## WMoO6 (P4/nmm): volume per atom against biaxial strain in the (001) plane

Aim: find the biaxial strain in the (001) plane at which WMoO6 (P4/nmm) has a volume per atom of 14.420 Å³, within 0.008 Å³. Method: PBE, run in VASP 6.6.1. The available settings are -1, -0.5, 0, +0.5 and +1 %, and no others.

First run at +1 %: the result is 14.577 Å³. So far the result is too high. It is known that stretching a crystal usually gives it more volume. The search therefore moves to 0 %, which gives 14.462 Å³. A straight line through the last two runs reaches the target at about -0.37 %. The nearest available setting, -0.5 %, gives 14.420 Å³. This is close enough, and the search ends.